Which of 10 crystals that contain sodium comes to a density of 1.37 g/cm³, give or take 0.20 g/cm³? To find out, PBE calculations in the unnamed code are run for one candidate at a time.

The following table lists the candidates with the mean atomic mass of each, taken as known.

```json
[
  {"candidate": "NaCaSe6 (Fm-3m)", "mean atomic mass (u)": 67.1},
  {"candidate": "NaP2 (fluorite)", "mean atomic mass (u)": 28.3},
  {"candidate": "NaTi2 (P4/nmm)", "mean atomic mass (u)": 39.6},
  {"candidate": "Na3SbF6 (Fm-3m)", "mean atomic mass (u)": 30.5},
  {"candidate": "NaBe3 (Cmmm)", "mean atomic mass (u)": 12.5},
  {"candidate": "NaTlTe2 (P-4m2)", "mean atomic mass (u)": 120.6},
  {"candidate": "NaWN2 (P4/mmm)", "mean atomic mass (u)": 58.7},
  {"candidate": "NaReS2 (R-3m)", "mean atomic mass (u)": 68.3},
  {"candidate": "Na2Al2O (P6/mmm)", "mean atomic mass (u)": 23.2},
  {"candidate": "Na3FeSb (Pm-3m)", "mean atomic mass (u)": 49.3}
]
```

Earlier results for crystals that contain sodium point to a tendency for the density to be higher when the mean atomic mass is higher, and the search makes use of this. The search opens with NaWN2, for which the result is 7.80 g/cm³. The value is too high, which points to a lower mean atomic mass. The next choice, NaBe3 at 12.5 u, yields 1.33 g/cm³. With this the result falls inside the tolerance, which identifies the crystal that was looked for.